Which of 11 crystals of four elements has a shear modulus of 22.9 GPa, within 2.0 GPa? We calculate the shear modulus one candidate at a time with SevenNet-0 in SevenNet 0.13.0.

We start from the volume per atom of each candidate, which earlier calculations provide. These values appear in the table below.

| candidate | volume per atom (Å³) |
|---|---|
| CaHgC2O6 (R-3) | 12.78 |
| GaIn4As2P3 (I-4m2) | 26.44 |
| Al2Ga5SbAs6 (R3m) | 24.60 |
| Mg4SiGeO8 (I-4) | 12.12 |
| Y3InPN3 (P4/mmm) | 16.82 |
| Ti2NbCN2 (Immm) | 10.27 |
| SiGeSnPb (Pmm2) | 30.74 |
| ZnCd2HgTe4 (P3m1) | 34.75 |
| Co2As2PCl (P2_1) | 14.99 |
| La2YAlO6 (C2/m) | 13.41 |
| Al4Ni2IrRu (R-3m) | 12.94 |

Earlier results for crystals of four elements show that those with a larger volume per atom mostly have a lower shear modulus. We use this to guide the choice.

We start with Co2As2PCl, which gives 47.6 GPa. This is too high, so we move to a crystal with a larger volume per atom: Al2Ga5SbAs6, with 24.60 Å³. It gives 23.8 GPa. This is the crystal we look for, and no further candidates are needed.